The in-plane stress of NbN (I4_1md) depends on the biaxial strain in the (001) plane. We look for the setting that gives 8.401 GPa, within 2.000 GPa. Each run uses PBEsol in VASP. We restrict the search to the settings we can compute, which are -2.4, -1.2, +1.2 and +2.4 %.

We begin with -2.4 %. This gives -21.556 GPa. Physics points the way here: more stretching needs more tensile stress. With the value too low, we pick +1.2 %. The result is 9.324 GPa. This is close enough. We end the search here.